### Memo: which of the crystals that contain yttrium meets the wanted formation energy

Out of 12 crystals that contain yttrium, I want one whose formation energy comes to -3.0823 eV/atom within 0.0500 eV/atom. The calculations use PBEsol in VASP, and I do them for one candidate at a time. From earlier calculations I already have the mean nearest-neighbour distance of every candidate. They are listed here.

```
candidate,structure,mean nearest-neighbour distance (Å)
Y2InN3,P-3m1,2.38
YAlN2,P-4m2,2.03
Y4ScInN6,P-6m2,2.26
Y6ScAlN8,R-3m,2.35
Y2GaP3,P-6m2,2.72
Y6AlGaCd2S14,P3,2.49
YGeSbS4,I-4m2,2.68
YSc5N6,P-3m1,2.26
Y8BiSb3S6,P-6m2,2.79
LaY3Pt4Bi4,Cm,2.87
Y2Sc5GaN8,C222,2.24
Y2AlGaO6,P-6m2,1.96
```

My choice follows a trend from earlier results for crystals that contain yttrium: a larger mean nearest-neighbour distance mostly means a higher formation energy. For Y2GaP3, the first candidate, I get -0.8923 eV/atom. The value lies above the target, which points to a smaller mean nearest-neighbour distance. The next candidate is Y2AlGaO6, with 1.96 Å, and it yields -3.0983 eV/atom. This is the crystal I was looking for, so the search ends here.